# Picking out one of the crystals of space group Cm that contain carbon by its Young's modulus

The question is which of 15 crystals of space group Cm that contain carbon has a Young's modulus of 167 GPa, within 10 GPa. We calculate the Young's modulus with MACE-MPA-0 in MACE, one candidate at a time. The table below lists the formation energy for every candidate, taken from earlier calculations.

| candidate | formation energy (eV/atom) |
|---|---|
| Si3Ge2Sn3C4 | 0.44 |
| Ta3NbC5 | -0.19 |
| ZrHf5C3N3 | -1.33 |
| Nb3Si4Ge2C5 | 0.05 |
| GeSn3C2 | 0.61 |
| Ta3Nb4VC5N3 | -0.48 |
| Ge13C3 | 0.36 |
| NaLi2C3N3O3 | -1.10 |
| Si4Ge2SnC | 0.26 |
| CrMoCN | -0.20 |
| Ta3Si4Ge2C5 | 0.09 |
| GeSnPb5C5 | 1.18 |
| Nb4CN3 | -0.82 |
| Ta4Nb2C3 | -0.56 |
| Si11Ge2SnC2 | 0.24 |

Among crystals of space group Cm that contain carbon, a higher formation energy has mostly gone with a lower Young's modulus in earlier results, so we can use the formation energy as a guide.

1. The first candidate is CrMoCN, which gives 240 GPa.
2. The value is above the target, so we move to Si11Ge2SnC2, with its higher formation energy of 0.24 eV/atom. It gives 87 GPa.
3. Using a straight line through the two latest results, we'd want a formation energy of about 0.01 eV/atom. Among those left, Nb3Si4Ge2C5 is nearest at 0.05 eV/atom, and its result is 175 GPa.

That meets the target of 167 GPa within the tolerance, so this crystal is the answer. The search took three runs.